The question addressed here is which of 15 films with (110) faces has an ionisation energy of 8.713 eV, within 0.200 eV. The ionisation energy is calculated with HSE06@PBE in GPAW 26.7.0, one candidate at a time. The crystal structures used here had previously been relaxed with PBE.

The table below gives, for each candidate, the band gap from earlier calculations.

| candidate | crystal structure | film | band gap (eV) |
|---|---|---|---|
| Ga5Sb2As3(110) | – | 10 Å, Sb at the surface | 0.929 |
| LiAgF2(110) | I-42d | 3.7 Å | 4.536 |
| ZrHfO4(110) | I4_1/a | 5.4 Å | 4.774 |
| In5Sb2As3(110) | – | 11 Å, Sb at the surface | 0.836 |
| ZnSe(110) | zinc blende | 10.1 Å | 2.669 |
| CdTe(110) | zinc blende | 14.0 Å | 1.771 |
| BP(110) | zinc blende | 16.1 Å | 1.197 |
| InAgS2(110) | I-42d | 6.3 Å | 2.463 |
| MgSe(110) | rock salt | 5.8 Å | 0.967 |
| Al2Ga2PN3(110) | Fmm2 | 4.8 Å | 1.808 |
| CaSO4(110) | F-43m | 6.0 Å | 6.826 |
| Ba3ZnP2S(110) | P4/mmm | 9.9 Å | 1.157 |
| LiInTe2(110) | I-42d | 11.5 Å | 2.356 |
| In2Ge2O7(110) | C2/m | 15.9 Å | 3.130 |
| In2Se3(110) | Imm2 | 11.6 Å | 2.024 |

The choice is guided by earlier results for films with (110) faces, in which those with a larger band gap mostly also have a higher ionisation energy. A first calculation for LiInTe2(110) yields 6.086 eV. As the value falls short of the target, the next candidate is chosen with a larger band gap. This is ZrHfO4(110) (4.774 eV), which yields 6.673 eV. Since the value is too low, a candidate with a larger band gap follows, namely CaSO4(110) with 6.826 eV. The calculation gives 8.757 eV. The search is complete, since this crystal meets the target, 8.713 eV.